For ZnHgTeSe (P3m1), the task is to find the thickness of a film with (11-20) faces at which the band gap comes to 1.29 eV, give or take 0.04 eV. The runs were done with SCAN in VASP 6.6.1. Before these calculations, the structures were relaxed with r2SCAN, which is a different method from the one used for the values here. One thing to be aware of is that the setting cannot be varied freely. Runs are possible at 6.5, 8.6, 10.8 and 12.9 Å and at no other values.

A first run at 12.9 Å gives 0.83 eV. Starting at an extreme setting has a useful consequence here: the value was too low, so every remaining candidate lies on the same side. The next run used 8.6 Å and returned 1.28 eV. This result is within the tolerance, which ends the search.